For NbFePb2O6 (P4/mmm), the density should be 8.25 g/cm³, within 0.02 g/cm³. Which biaxial strain in the (001) plane gives this? PBE calculations in VASP are used to find out. We can run the calculation at -2.4, -1.2, 0, +1.2 and +2.4 % only.

The calculation at −1.2 % comes first. It gives 8.48 g/cm³. At this point the value is too high. The next setting follows from a known fact: stretching a crystal usually lowers its density. So we take 0 %. This gives 8.39 g/cm³. Draw a straight line through the last two results. It meets the target near +1.9 %. So the next run is at +2.4 %, which gives 8.22 g/cm³. One result at 0 % and one at +2.4 % lie on either side of the target. So we run at +1.2 %. The result is 8.30 g/cm³. No available setting hits 8.25 g/cm³. It lies between the results for +1.2 % and +2.4 %, and both are outside the tolerance. The best is +2.4 %, with 8.22 g/cm³. A straight line between the two results gives about +2.0 %.